The biaxial strain in the (0001) plane is sought at which the volume per atom of LiPt2Sn (P6_3/mmc) comes to 18.187 Å³ (tolerance 0.020 Å³). Method: PBE in VASP. The search is restricted to the settings -0.75, 0, +0.75 and +1.5 %.

The run at 0 % comes out at 18.064 Å³.

The current value is too low. As stretching a crystal usually gives it more volume, +0.75 % is the setting to try next. It gives 18.185 Å³. This matches 18.187 Å³ within the tolerance. The search ends after two runs.